Using PET-OMat-S in UPET, we calculated the surface energy for one candidate at a time in order to find which of 9 films with (111) faces that contain iron reaches 2.8 J/m² within 0.1 J/m². Values of mean nearest-neighbour distance for each candidate, taken from earlier calculations, are listed below.

```
candidate   crystal structure    film  mean nearest-neighbour distance (Å)
Fe(111)                   bcc   4.8 Å                               2.3786
FePd3(111)         Cu3Au type   4.5 Å                               2.5907
FePt3(111)         Cu3Au type   8.9 Å                               2.6867
FeNi3(111)         Cu3Au type  10.2 Å                               2.4656
Fe3Ni(111)         Cu3Au type  10.0 Å                               2.4494
Fe3Ge(111)         Cu3Au type   6.2 Å                               2.5270
FeCo3(111)         Cu3Au type   6.0 Å                               2.4825
GaFe3(111)         Cu3Au type   8.4 Å                               2.5259
Fe3Pd(111)         Cu3Au type   4.3 Å                               2.5063
```

In previous work on films with (111) faces that contain iron, crystals with a larger mean nearest-neighbour distance were found for the most part to have a lower surface energy. This observation informed the order in which candidates were examined.

The search started with FeCo3(111), yielding 2.2 J/m².

Since the value was too low, Fe(111) was calculated next, its mean nearest-neighbour distance of 2.3786 Å being smaller. The result was 2.8 J/m².

This crystal thus satisfies the target of 2.8 J/m² and concludes the search.